The question is at which biaxial strain in the (0001) plane the Fermi velocity of MoP (NiAs type) reaches 5.85 ×10⁵ m/s, within 0.01 ×10⁵ m/s. Calculations with TPSS in Quantum ESPRESSO answer it. The crystal structures had been relaxed beforehand with r2SCAN. Calculations are available only at -2, -1, 0, +1 and +2 %, so the answer must be chosen from these settings.

Starting at 0 % gives 5.92 ×10⁵ m/s. This is too high, and one run does not show which way to go, so a second run follows at +2 %. It gives 5.78 ×10⁵ m/s. A straight line through the last two runs reaches the target near +1.0 %. The nearest available setting, +1 %, gives 5.86 ×10⁵ m/s. This meets the target of 5.85 ×10⁵ m/s within the tolerance, and no further runs are needed.